### Dependence of the density of Ta2Nb2C3 (R3m) on share of Nb replaced by Mo

At which share of Nb replaced by Mo does Ta2Nb2C3 (R3m) reach a density of 11.38 g/cm³, within 0.04 g/cm³? This is determined by calculations with PET-OMat-S in UPET 0.3.1. No runs are provided outside the set 0, 25, 50, 75 and 100 %.

Starting value: 11.02 g/cm³ at 0 %. Result of the first run, at an extreme setting: too low. Settings on one side are therefore excluded, and 50 % is run next. It gives 11.39 g/cm³. That lies within the tolerance, so no further runs are made. An exact value of 11.38 g/cm³ corresponds, by interpolation, to about 48.6 %.